# Which share of Tl replaced by In yields the wanted density for CsTlI2 (P-3m1)

The density of CsTlI2 (P-3m1) should come to 4.7 g/cm³, within 0.1 g/cm³. The share of Tl replaced by In that achieves this is sought with PBE in VASP. The available settings are 0, 25, 50, 75 and 100 %, and nothing in between can be run.

Run one: 75 %, giving 4.2 g/cm³. Below target. A second run at 50 % is needed to see the direction, and it gives 4.3 g/cm³. The last step went the right way but not far enough. Next comes 0 %, further on. It gives 4.7 g/cm³. Here the search ends, since the result is within the tolerance.